Goal for CdTe (zinc blende): find the isotropic strain at which its pressure reaches 2.8 GPa, within 0.2 GPa. We calculate this with r2SCAN in the unnamed plane-wave code. The available settings are limited to -2.5, -2, -1.5, -1 and -0.5 %, and the answer must be sought among these.

At -1.5 % the first run comes out at 2.0 GPa. The value so far is too low. Since compressing the lattice raises the pressure, the next run uses -2 %, which gives 2.8 GPa. This falls within the tolerance of the target, and the search ends after two runs.